**Selecting from thallium-doped crystals by gap between filled and empty levels**

Among 10 thallium-doped crystals, we looked for a gap between filled and empty levels of 1.43 eV, within 0.07 eV. The gap between filled and empty levels was computed with PBEsol in the unnamed code for one candidate at a time. Earlier calculations provide the distance to the site's neighbours for all candidates. The table lists them.

```
candidate   crystal structure                             defect  mean distance to neighbours (Å)
WSi2                   P6_222         Tl-doped, cell of 27 atoms                            2.724
In3AgP2Se2              P-4m2         Tl-doped, cell of 32 atoms                            2.596
AlAgO2               P6_3/mmc         Tl-doped, cell of 32 atoms                            2.166
BaIn2O4                P2_1/m         Tl-doped, cell of 28 atoms                            2.297
SiSn6O8                 F-43m         Tl-doped, cell of 30 atoms                            2.358
InBiO3                    R3c         Tl-doped, cell of 40 atoms                            2.273
MgInAg2F7                Imma         Tl-doped, cell of 44 atoms                            2.185
ZrTiPb2O6                Pmm2         Tl-doped, cell of 40 atoms                            2.747
InCuSe2                 I-42d         Tl-doped, cell of 32 atoms                            2.697
ScSiSe3                     –  Tl-doped, sheet, cell of 40 atoms                            2.637
```

We guided the choice by a trend seen in earlier results for thallium-doped crystals. Those with a larger distance to the site's neighbours mostly show a smaller gap between filled and empty levels.

For Tl-doped InBiO3, the first candidate, the gap between filled and empty levels is 2.48 eV. The value is too high. The next candidate, Tl-doped In3AgP2Se2, has a larger distance to the site's neighbours of 2.596 Å and gives 0.00 eV. A straight line through the last two results puts the target at a distance to the site's neighbours of about 2.410 Å. Of the remaining candidates, Tl-doped SiSn6O8 comes nearest (2.358 Å). It gives 0.00 eV. To raise the result, we chose Tl-doped BaIn2O4, whose distance to the site's neighbours is smaller (2.297 Å). This gives 1.86 eV. The search ends here with no result. The distance to the site's neighbours sought lies between 2.297 Å and 2.358 Å, as follows from the computed values and the search rule. None of the uncomputed candidates falls in this window. The closest result remains that of Tl-doped BaIn2O4, at 1.86 eV, against a target of 1.43 eV.